This section seeks the biaxial strain in the (001) plane for which Al3SbAs2 (I-4m2) attains a strain normal to the plane of -1.4 %, allowing a deviation of 0.2 %. The strain normal to the plane is calculated with LDA using CP2K. Runs were possible at -2, -1, +1 and +2 % only, and the discussion below is confined to these settings.

As a starting point, the calculation at -1 % gives 1.0 %.

At +2 %, the calculation gives -2.0 %. This setting was selected because the preceding value was too high and because a crystal that is stretched in a plane usually gets thinner across it.

A straight line through the last two results reaches the target at about +1.4 %. The nearest available setting is +1 %, which gives -1.0 %.

The results for the adjacent settings +1 % and +2 % bracket the target of -1.4 %, and no setting lies between them. Since neither result is within the tolerance, the search concludes without success. The best available setting is +1 %, which gives -1.0 %, while linear interpolation places the target at about +1.4 %.

The entries below correspond to the runs just described and are given in the order of execution.

```
strain (%)  normal strain (%)
-1                        1.0
2                        -2.0
1                        -1.0
```